The aim is to find, among 9 crystals that contain manganese, a crystal whose net spin moment per atom is 0.753 μB within 0.030 μB. Each candidate is calculated in turn with PBEsol in Quantum ESPRESSO.

Earlier calculations give the mean nearest-neighbour distance of each candidate, as listed below.

```
candidate	structure	mean nearest-neighbour distance (Å)
MnCuTe2	P4/mmm	2.7468
MnGaPt2	Heusler	2.6546
Ca2TiMnO6	P4/mmm	2.0270
MnZnTe2	P-3m1	2.8305
LiMn2O4	spinel	1.9172
ScMnO3	P6_3/mmc	1.9494
Mn3Cu3Sb2P	P3m1	2.4633
MnCo2Si	Heusler	2.4078
Na2MnO3	C2/m	2.0322
```

Earlier results for crystals that contain manganese show that those with a larger mean nearest-neighbour distance mostly have a larger net spin moment per atom, and this guides the choice. The first candidate is MnCo2Si, and its net spin moment per atom comes out as 1.250 μB. Too high, so the search moves to a smaller mean nearest-neighbour distance. LiMn2O4, at 1.9172 Å, gives 0.714 μB. By a straight line through the last two results, the target lies at a mean nearest-neighbour distance of roughly 1.9529 Å. Next is ScMnO3 (1.9494 Å), with a result of 0.748 μB. This crystal is the one that was looked for, so the search ends here.